Target: an effective hole mass of 0.59 mₑ, within 0.09 mₑ, among 13 crystals that contain rubidium. Each candidate is calculated separately with PBE in SIESTA 5.4.2.

Earlier calculations give the following values of the band gap for the candidates.

```
candidate     structure  band gap (eV)
RbInTe2          I4/mcm          1.047
Rb2PtS2            Immm          1.115
CsRbLu2Se4         C2/m          1.962
Rb2YTe2F           Cmmm          0.765
RbScTi2O6         I-42m          1.882
Rb2BrClO6            Cm          3.624
RbK3H4            Pm-3m          3.096
RbMgInP2          P-4m2          0.790
RbLiTa2O6           R3m          2.608
Rb5AgSe3          P-62m          0.912
Cs3Rb2I3Br2      I4/mmm          3.817
Rb2MoO4            C2/m          4.258
Rb2LuYMg8Sb8       C2/m          0.360
```

The selection uses a trend seen in earlier results for crystals that contain rubidium: a larger band gap mostly comes with a larger effective hole mass. The first candidate is Rb2BrClO6. Its effective hole mass comes out as 2.36 mₑ. The value is above the target. The next candidate, Rb2PtS2, has a smaller band gap (1.115 eV) and gives 1.38 mₑ. The result is too high. Rb2LuYMg8Sb8, with a smaller band gap of 0.360 eV, follows and gives 0.19 mₑ. The straight line through the two latest results reaches the target near a band gap of 0.614 eV. The nearest candidate left is Rb2YTe2F, at 0.765 eV, which gives 0.55 mₑ. Rb2YTe2F meets the target with 0.55 mₑ, after four runs.